In this example we search 11 crystals that contain zinc for one with a band gap of 2.385 eV, within 0.080 eV. Each candidate's band gap is calculated in turn with G0W0@PBE in ABINIT. Before these calculations, the crystal structures were relaxed with a different method, PBE. The following table gives the mean atomic mass of each candidate. These values are already known.

```
candidate    structure  mean atomic mass (u)
MgZnSe2          P-4m2                  61.9
MgZn2SeS2         P3m1                  49.7
MgZnTe2          P-4m2                  86.2
ZnTe       zinc blende                  96.5
Mg2ZnO3          P-3m1                  27.0
MgZn2O3          P-3m1                  33.8
ZnCdTe2          P-4m2                 108.2
MgZnO2           P-4m2                  30.4
MgZnCdS3          P3m1                  49.7
ZnS        zinc blende                  48.7
MgZnS2           P-4m2                  38.5
```

A helpful pattern from earlier results on crystals that contain zinc is that a higher mean atomic mass usually comes with a smaller band gap. We follow it when choosing.

The first candidate is MgZnS2. Its band gap comes out as 3.838 eV. The result is above the target, so the next candidate should have a higher mean atomic mass. We choose MgZnTe2, with 86.2 u, and get 2.345 eV. That is close enough to the target of 2.385 eV, so the search ends with this crystal.